We have 9 crystals that contain hafnium. We want one with a volume per atom of 18.68 Å³, give or take 0.30 Å³. Each candidate is calculated separately with MACE-MPA-0 in MACE.

Before starting, look at the mean atomic mass. The table gives it for all candidates.

```
candidate       structure  mean atomic mass (u)
HfTi2NbN4          P4/mmm                    53
HfWSi                I4mm                   130
HfTiFe2H2            Amm2                    57
Hf3TiN4             Pm-3m                    80
HfGeO4             P2_1/c                    53
Ba3Sc2HfO9          P-3m1                    55
HfW2          cubic Laves                   182
HfSnS4               Cmmm                    71
HfTi2Nb3C3N3           Cm                    53
```

Here is a useful pattern from earlier results. Among crystals that contain hafnium, the volume per atom is mostly larger when the mean atomic mass is higher. This guides the search.

We start with Hf3TiN4. The calculation gives 11.24 Å³. The value lies below the target. The next candidate should have a higher mean atomic mass. HfWSi has 130 u, and it gives 16.47 Å³. This falls short of the target. Next we look for a higher mean atomic mass. We take HfW2, whose mean atomic mass is 182 u. It yields 18.52 Å³. This crystal fits. The search is over.